We look for the biaxial strain in the (001) plane that brings the band gap of ZrHfGe2O8 (I-4) to 4.06 eV (tolerance 0.01 eV), calculating with PBE in GPAW 26.7.0. Only a fixed set of settings can be run here: -2.25, -1.5, -0.75 and 0 %.

We start at -1.5 % and get 3.98 eV. That is too low. One run alone does not tell which way to go, so the next is at 0 %. It gives 3.83 eV. The last two runs, joined by a straight line, point to about -2.30 %. So the next run is at -2.25 %, the nearest setting available, and it gives 4.06 eV. Close enough to the target of 4.06 eV. The search ends after three runs.